Finding the biaxial strain in its plane that gives WTe2 (single layer) a chosen film height

Calculations with PBE+SOC in VASP locate the biaxial strain in its plane at which the film height of WTe2 (single layer) comes to 3.632 Å, accepting a deviation of 0.004 Å. We compute this quantity only at -1.5, -0.75, 0, +0.75 and +1.5 %.

At −0.75 %, the calculation yields 3.655 Å.

A second run at 0 % gives 3.634 Å. It is needed because the first value is too high and one run does not show which way to move. This result lies within the tolerance, and the search ends.